## Si7GeC6 (R3m): lattice parameter c against pressure

Runs with rev-vdW-DF2 in VASP are used to find the pressure at which Si7GeC6 (R3m) reaches a lattice parameter c of 61.430 Å. A deviation of up to 0.060 Å is accepted. Runs are possible only at 0, 1, 2 and 4 GPa.

A run at 0 GPa comes first. It gives 62.328 Å. So far the result is too high. Since pressure usually shortens the lattice parameters, the next run uses 1 GPa. The result is 61.604 Å. The last change was in the right direction. It was too small, so 2 GPa comes next. It yields 61.419 Å. This is close enough to the target of 61.430 Å. The search is complete. Exactly 61.430 Å would fall at about 1.94 GPa, interpolated between the runs.